Here we search for the pressure that brings the maximum zone-centre phonon frequency without LO shift of GaN (wurtzite) to 660 cm⁻¹, to within 1 cm⁻¹. Each trial is a calculation with SevenNet-0 in SevenNet. Only 0, 2.5, 5, 7.5 and 10 GPa are available as settings for the runs, and any answer must be chosen from among them.

A first run at 0 GPa gives us 633 cm⁻¹.

Since the first run sat at the edge of the available settings and its value was too low, all remaining candidates lie on one side. Of these, 5 GPa comes next, and it gives 645 cm⁻¹.

From a linear estimate based on the latest two runs, the target should be reached at about 11.2 GPa. We choose 10 GPa as the nearest setting and obtain 660 cm⁻¹.

This is close enough to 660 cm⁻¹ to count as a match, so no further runs are needed. In total we made three runs.

For reference, here are all of these runs again, in the order they were made.

```
pressure (GPa)	max. phonon at Γ, no LO shift (cm⁻¹)
0	633
5	645
10	660
```